In this example we had 13 crystals that contain copper and wanted to find one with a density of 6.37 g/cm³, within 0.30 g/cm³. We calculated the density with PET-OMat-S in UPET, one candidate at a time. To guide the search, we used the mean atomic mass, which was already known for all candidates. The table below gives it.

```
candidate   structure  mean atomic mass (u)
Cu2AgBi         F-43m                 111.0
CoCu2Pt          P4mm                  95.3
TiNbCu2          Pmmm                  67.0
TiAlCu           I4mm                  46.1
Fe2CuAuAs2      P-4m2                  87.0
Cu3BiS4         P-43m                  66.0
Ni2CuSn         P-6m2                  74.9
Cr4AlCuS8       F-43m                  39.6
GdZnCu           Imm2                  95.4
GaCu6Sn         P-6m2                  71.2
CsLi2CuS2       P-6m2                  45.7
TiCu           P4/nmm                  55.7
InNiCu       P6_3/mmc                  79.0
```

Our choice was guided by earlier results for crystals that contain copper. In those, a higher mean atomic mass had mostly come with a higher density. The first candidate was Ni2CuSn, and its density came out as 8.12 g/cm³. We were above the target. Following the rule of thumb, we tried TiCu, whose mean atomic mass of 55.7 u is lower. The result was 6.45 g/cm³. That was close enough, and we had found the crystal we were after.